## Finding the biaxial strain in the (0001) plane that gives BiSe (P-3m1) a chosen in-plane stress

The question is at which biaxial strain in the (0001) plane the in-plane stress of BiSe (P-3m1) reaches -0.341 GPa. A tolerance of 0.080 GPa is allowed. Calculations with r2SCAN+D3(BJ) in VASP answer it. Only the following settings can be computed: -1, -0.5, +0.5 and +1 %.

The first run is at +1 %. It gives 0.778 GPa.

The value so far is too high. We know that more stretching needs more tensile stress. The next setting is therefore -0.5 %. It gives -0.395 GPa. That lies within the tolerance. The search took two runs.